**Which of the crystals of 5 elements has the wanted transverse speed of sound**

The task is to find a crystal with a transverse speed of sound of 2.467 km/s, within 0.100 km/s, among 10 crystals of 5 elements. Each candidate is calculated separately with PET-OMAD-S in UPET. The following table gives the mean nearest-neighbour distance of the candidates. The values come from earlier calculations.

| candidate | structure | mean nearest-neighbour distance (Å) |
|---|---|---|
| AlGaIn2Sb3As | Cm | 2.6081 |
| Y2Sc3Al3InN9 | P31m | 2.1642 |
| MgZnSi2Sb2As2 | C2 | 2.4756 |
| Ba2AlGaSi2H2 | Cm | 2.1322 |
| Al4GaInAs4P2 | Pmm2 | 2.4118 |
| ZrHfTi2Nb2N6 | P3m1 | 2.1671 |
| AlGaInB5N8 | Pm | 1.6271 |
| AlGaIn3As3P2 | Cm | 2.4681 |
| Cd2Pb2TeSe2S | Pc | 2.7960 |
| Li2YSbTeSe3 | Pm | 2.7802 |

Among crystals of 5 elements, a larger mean nearest-neighbour distance has in earlier results mostly gone together with a lower transverse speed of sound. The search draws on this tendency.

The first candidate is ZrHfTi2Nb2N6. Its transverse speed of sound comes out as 4.059 km/s.

This is too high, so a crystal with a larger mean nearest-neighbour distance comes next. It is AlGaIn2Sb3As, with a mean nearest-neighbour distance of 2.6081 Å, and it gives 2.075 km/s.

A linear estimate gives a mean nearest-neighbour distance of about 2.5210 Å for the target. Of the candidates left, MgZnSi2Sb2As2 lies closest, at 2.4756 Å. It gives 2.365 km/s.

Through the two latest results we draw a straight line, which meets the target near a mean nearest-neighbour distance of 2.4290 Å. We take Al4GaInAs4P2, with 2.4118 Å, and obtain 2.982 km/s.

The next candidate, AlGaIn3As3P2, has a larger mean nearest-neighbour distance of 2.4681 Å, since the last result was too high. It gives 2.501 km/s.

This value is close enough to the target of 2.467 km/s. The search among the crystals ends here.